At which strain along [100] under uniaxial stress does the Fermi velocity of TaWMo (Fmm2) reach 7.69 ×10⁵ m/s, within 0.04 ×10⁵ m/s? Runs with LAK in VASP answer this. Geometries come from a prior relaxation with PBE. The choice is limited to -3, -1.5, 0, +1.5 and +3 %, since calculations are possible at these settings and at no others.

Starting at -1.5 %, the result is 7.42 ×10⁵ m/s. Too low, but the direction is not yet clear from a single run. A second run at +1.5 % gives 6.92 ×10⁵ m/s.

The last two runs, joined by a straight line, point to about -3.1 %. At -3 %, the nearest available setting, the result is 7.70 ×10⁵ m/s. Since the result is within the tolerance, the search ends.